We want to find the share of As replaced by P at which GaInSbAs (P3m1) has a volume per atom of 29.385 Å³, allowing a tolerance of 0.080 Å³. The calculations use PBE in VASP 6.6.1. The calculations are restricted to the following settings: 0, 25, 50, 75 and 100 %.

Starting at 75 %, we obtain 28.573 Å³.

The value is below the target. Since one run alone does not indicate the direction, we try 50 %, which gives 28.989 Å³.

From a straight line through the latest two values, the target falls at roughly 26 %. Running the nearest setting, 25 %, gives 29.413 Å³.

This is within the tolerance, and the search ends with three runs in total.